## Finding the biaxial strain in the (001) plane at which Cu2Ag3Au3 (P-4m2) attains a chosen volume per atom

The aim here is to find at which biaxial strain in the (001) plane the volume per atom of Cu2Ag3Au3 (P-4m2) comes to 16.31 Å³, within 0.03 Å³. I answer this with MACE-MPA-0 calculations in MACE 0.3.16. Calculations can be carried out only at the following settings: -3, -1.5, 0, +1.5 and +3 %.

The first run, at 0 %, gave 16.62 Å³.

Given that stretching a crystal usually gives it more volume, and that the value so far was too high, the appropriate next setting was -3 %. At this setting I found 16.32 Å³. This lies within the tolerance around the target of 16.31 Å³, so I ended the search after two runs.